Finding the biaxial strain in the (010) plane that gives Ir2RuWO8 (Cmmm) a target in-plane stress

We search for the biaxial strain in the (010) plane that sets the in-plane stress of Ir2RuWO8 (Cmmm) to -3.66 GPa within 0.60 GPa. Each run uses PBE in VASP. Calculations are available only at -1, -0.5, +0.5 and +1 %.

The initial setting is +0.5 %. It yields 3.05 GPa.

The result to date is too high. The next step follows from the fact that more stretching needs more tensile stress. Setting -0.5 % gives -3.26 GPa. This agrees with the target within the tolerance, and the search ends.